Strain along [100] under uniaxial stress required for a given volume per atom of CdHgS2 (Cm)

At which strain along [100] under uniaxial stress does CdHgS2 (Cm) attain a volume per atom of 24.87 Å³, within 0.01 Å³? The question was addressed by a series of Stillinger-Weber calculations in LAMMPS. No settings other than -1, -0.5, 0, +0.5 and +1 % are accessible in the calculations.

The first setting tested was 0 %, giving 24.98 Å³. Because stretching a crystal usually gives it more volume, a result that is too high indicates on which side the next setting lies. -1 % was therefore run, giving 24.87 Å³. With this result inside the tolerance, the search was concluded after two runs.